A target longitudinal speed of sound among crystals that contain mercury

Using PBE in VASP 6.6.1, we calculate the longitudinal speed of sound of 11 crystals that contain mercury one at a time until one lies within 0.040 km/s of 3.054 km/s.

Earlier calculations give the volume per atom for every candidate. These values are collected in the following table.

| candidate | volume per atom (Å³) |
|---|---|
| ZnCdHg2Te4 (Pmm2) | 34.76 |
| Cd2HgS3 (P3m1) | 26.40 |
| CdHg3Te3S (Pmm2) | 34.08 |
| MgHg2N2 (P-3m1) | 14.69 |
| MgZn2Hg3S6 (P3m1) | 23.95 |
| ZnHgTeS (R3m) | 28.05 |
| Cd3Hg2Te4Se (I-4m2) | 35.16 |
| Ga2HgTe4 (I-4) | 33.69 |
| Zn2Hg3Te4Se (Cm) | 32.45 |
| Cd4HgS5 (I-4m2) | 26.28 |
| Ba2ZnHgO4 (P4/mmm) | 19.34 |

The search is guided by earlier results for crystals that contain mercury: where the volume per atom is larger, the longitudinal speed of sound is mostly lower. The first candidate is Ba2ZnHgO4. Its longitudinal speed of sound comes out as 3.533 km/s. The value is too high. ZnHgTeS, with a larger volume per atom of 28.05 Å³, comes next and gives 3.383 km/s. We need a lower value and therefore a larger volume per atom. The next candidate, Ga2HgTe4 (33.69 Å³), yields 2.744 km/s. Drawing a straight line through the last two results gives a volume per atom of about 30.95 Å³ for the target. Next, then, is Zn2Hg3Te4Se (32.45 Å³), with 2.982 km/s. This search ends after four runs with no match for the target of 3.054 km/s. By the search rule, the volume per atom of the wanted crystal should lie between 28.05 Å³ and 32.45 Å³. No candidate left on the list has a volume per atom there. The best result so far was that of Zn2Hg3Te4Se, at 2.982 km/s.